The aim here is to find, among 12 crystals of space group I4/mmm that contain titanium, one with a density of 4.615 g/cm³ to within 0.200 g/cm³. Each candidate gets its own r2SCAN calculation in the unnamed plane-wave code, one after the other.

The mean atomic mass is already known for every candidate and is listed below.

| candidate | mean atomic mass (u) |
|---|---|
| TiTaGe | 100.5 |
| TiAl2Mo | 49.4 |
| TiPd2 | 86.9 |
| Ti2MoCN2 | 38.6 |
| Ti2Cu | 53.1 |
| Ti3Pd2 | 71.3 |
| Ti | 47.9 |
| TiNb2CN2 | 45.6 |
| TiH2 | 16.6 |
| BaSrCa2Ti4O12 | 34.4 |
| LiTi2 | 34.2 |
| TiGa3 | 64.3 |

Among crystals of space group I4/mmm that contain titanium, a higher mean atomic mass has mostly gone with a higher density in earlier results, so that is our guide here. The search opens with LiTi2. Its density is 3.078 g/cm³. The value is too low, so we went for Ti2Cu, which has a higher mean atomic mass of 53.1 u. It gives 5.799 g/cm³. Drawing a straight line through the two latest results, the target should sit at a mean atomic mass of roughly 44.9 u. Among those left, TiNb2CN2 is nearest at 45.6 u. Its result is 7.127 g/cm³. With TiNb2CN2, the value went the wrong way. So the mean atomic mass is only part of the picture, and we continue. To bring the value down to the target, we chose a crystal with a lower mean atomic mass, namely BaSrCa2Ti4O12 at 34.4 u. The result is 4.810 g/cm³. With that, we have found the crystal we wanted, and no further candidates need checking.